Search over 10 crystals that contain vanadium for a formation energy of -0.7524 eV/atom, to within 0.0900 eV/atom. Calculations: PBE in VASP 6.6.1, one crystal at a time.

From previous calculations, the mean nearest-neighbour distance of each candidate is as follows.

| candidate | mean nearest-neighbour distance (Å) |
|---|---|
| TiVSi2 (Cmmm) | 2.523 |
| V8Al2C3N3 (P3m1) | 2.112 |
| NbVO5 (Pmc2_1) | 1.784 |
| VCo4Mo (C2/m) | 2.507 |
| TiVSi2 (P2_1/m) | 2.451 |
| HfTaNbVO8 (Cmm2) | 2.012 |
| HfTiV2Si8 (Cm) | 2.497 |
| VMoAs2 (P-6m2) | 2.538 |
| ZrHfTi4V2Si8 (Cmmm) | 2.588 |
| NbV2WO8 (P2/m) | 1.971 |

Past results for crystals that contain vanadium: where the mean nearest-neighbour distance is larger, the formation energy is mostly higher too. Choosing candidates on that basis.

The first crystal calculated is NbVO5, giving -2.4543 eV/atom. That is below the target. Moved to a larger mean nearest-neighbour distance with V8Al2C3N3, at 2.112 Å. Result: -0.7457 eV/atom. Match found: this is the crystal that was looked for. Search closed.